Question: what pressure gives CO2 (Pnma) a density of 2.039 g/cm³, within 0.020 g/cm³? Runs at several settings with HSE06+D3 in VASP 6.6.1 answer it. Possible runs are restricted to the settings 0, 1, 2, 3 and 4 GPa.

At 0 GPa the result is 1.591 g/cm³.

So far the result is too low. From physics we know that pressure raises the density. Following that, the next run is at 2 GPa, which gives 1.882 g/cm³.

A linear estimate through the two latest runs points to about 3.1 GPa. Taking the nearest setting, 3 GPa, we obtain 1.974 g/cm³.

Drawing a straight line through the last two points puts the target near 3.7 GPa. We run at 4 GPa, the closest setting, and get 2.052 g/cm³.

Since this lies within the tolerance, the setting is accepted and the search ends.